At what biaxial strain in the (001) plane does the volume per atom of Ag2GePbTe4 (Ama2) reach 30.396 Å³, within 0.050 Å³? We answer this with calculations using AM05 in SIESTA 5.4.2. Only the following settings are available for runs: -2.4, -1.6, -0.8 and 0 %.

The run at 0 % comes first and gives 30.759 Å³. Our current result is too high. We know that stretching a crystal usually gives it more volume, and this tells us to move to -1.6 %. There the value is 30.265 Å³.

A straight line through the last two runs reaches the target at about -1.18 %. The nearest available setting is -0.8 %, which gives 30.515 Å³. We are left with two neighbouring settings, -1.6 % and -0.8 %, whose results bracket the target of 30.396 Å³ without either falling within the tolerance. The closer result belongs to -0.8 %: 30.515 Å³. A straight line through both results meets the target at about -1.18 %.